The aim of this part of the work was to locate the biaxial strain in the (100) plane for which the density of ZrHfSe4 (C2/m) equals 6.615 g/cm³ within a tolerance of 0.007 g/cm³. The calculations were carried out with PET-OMat-S+D3(BJ) in UPET 0.3.1. Since runs are possible only at 0, +0.5, +1 and +1.5 %, the answer is restricted to these values.

We began at 0 %, where the calculation yields 6.662 g/cm³.

It is known that stretching a crystal usually lowers its density. As the current result was too high, this pointed to +1 % as the next setting, and the run there gave 6.566 g/cm³.

From a linear estimate through the previous two runs, the target should lie at about +0.49 %. The closest setting that can be used is +0.5 %, and it gives 6.615 g/cm³.

This is close enough to the target of 6.615 g/cm³ to fall within the tolerance, which ended the search.